The mean nearest-neighbour distance of GeSnO4 (P2_1/c) is to be brought to 1.902 Å, within 0.001 Å. The required biaxial strain in the (001) plane is found by runs with rigid-ion Morse, done in LAMMPS. Calculations can be carried out at -0.5, 0, +0.5 and +1 %, and at no other settings.

The first run is made at 0 %. It gives 1.910 Å. -0.5 % is chosen next. The reason is that the current value is too high and stretching a crystal usually moves its atoms apart. The run at -0.5 % gives 1.902 Å. The tolerance is met, so no further runs are needed.